# Finding the biaxial strain in the (11-20) plane that gives YAlO3 (P6_3/mmc) the wanted density

The goal is a density of 4.32 g/cm³ for YAlO3 (P6_3/mmc), within 0.01 g/cm³. We change the biaxial strain in the (11-20) plane and calculate the density with PBE, using VASP. Only the settings 0, +1.5, +3 and +4.5 % can be used for the runs.

The first run is at 0 %. It gives 4.54 g/cm³. The current value is too high. Because stretching a crystal usually lowers its density, the next setting is +3 %. This run gives 4.39 g/cm³. A straight line through the last two runs reaches the target at about +4.4 %. The nearest available setting is +4.5 %. It gives 4.32 g/cm³. That meets the target of 4.32 g/cm³. No more runs are needed.